Search among crystals of space group Cmmm for a set density

Using VASP 6.6.1 with LDA, candidates among 10 crystals of space group Cmmm are calculated one by one until one has a density of 7.3 g/cm³, within 0.4 g/cm³. Candidates with their known mean atomic mass:

```
candidate  mean atomic mass (u)
Nb3Pd                      96.3
NbTc                       95.0
TiSi                       38.0
SnSe                       98.8
TaRu                      141.0
Li3Os                      52.8
Sb                        121.8
HfTa                      179.7
ZnO                        40.7
WMo                       139.9
```

Choice of candidate uses a trend from earlier results: among crystals of space group Cmmm, those with a higher mean atomic mass mostly have a higher density.

For NbTc, taken first, the density is 10.3 g/cm³. Since the value is too high, a crystal with a lower mean atomic mass is chosen next. This is Li3Os, with 52.8 u, and it gives 7.1 g/cm³. Match found. The search ends with this crystal.